### Finding the strain along [100] under uniaxial stress that gives Ni4Si3Ge (Pm) a chosen mean nearest-neighbour distance

The question here is at which strain along [100] under uniaxial stress the mean nearest-neighbour distance of Ni4Si3Ge (Pm) reaches 2.2862 Å, within 0.0004 Å. We answer it with PET-MAD-S 1.6 calculations in UPET. The available settings are limited to 0, +1, +2 and +3 %.

The first run, at 0 %, gives 2.2810 Å.

Our current value is too low, and stretching a crystal usually moves its atoms apart. The search therefore moves to +1 %, which gives 2.2837 Å.

The last two runs, joined by a straight line, put the target at roughly +1.9 %. At +2 %, the closest setting to that, the result is 2.2865 Å.

This lies within the tolerance around the target of 2.2862 Å, and the search stops after three runs.